# Ionisation energy among films that contain tellurium

To find which of 10 films that contain tellurium came to an ionisation energy of 4.521 eV, within 0.040 eV, candidates were calculated singly in SIESTA 5.4.2 with WC. The geometries used here came from an earlier relaxation with PBEsol.

Values of band gap from earlier calculations were available for all candidates and are given below.

```
candidate          crystal structure                     film  band gap (eV)
MgCdTe2(11-20)                  P3m1                    9.2 Å           2.26
Ga4TeSe5(010)                      –  12 Å, Te at the surface           1.13
InTe(101)                     I4/mcm                    5.4 Å           0.56
ZnCdHgTe3(010)                  Imm2                    9.0 Å           1.39
CdSnTe2(11-20)                  R-3m                    4.4 Å           0.83
SnPb4TeSe4(11-20)                R3m                    6.5 Å           0.45
GaCuTe2(110)                   I-42d                    4.2 Å           1.32
Cd3Te2Se(100)                   Imm2                    9.0 Å           1.60
ZnCd2Te2Se(11-20)               P3m1                    4.4 Å           2.30
In2TeC(11-20)                    R3m                    7.9 Å           0.73
```

The choice of candidates followed earlier results for films that contain tellurium, in which a larger band gap mostly came with a higher ionisation energy. For the first candidate, MgCdTe2(11-20), the result was 5.617 eV. Too high. The search moved to a smaller band gap and chose InTe(101), at 0.56 eV, which gave 4.591 eV. A candidate with a smaller band gap was needed because the result was too high. SnPb4TeSe4(11-20), with 0.45 eV, gave 4.468 eV. After three runs, the search ended without a match. The results so far and the rule that guided the search placed the band gap of the wanted crystal between 0.45 eV and 0.56 eV, but none of the untried candidates fell in that range. The closest result was that of SnPb4TeSe4(11-20), at 4.468 eV.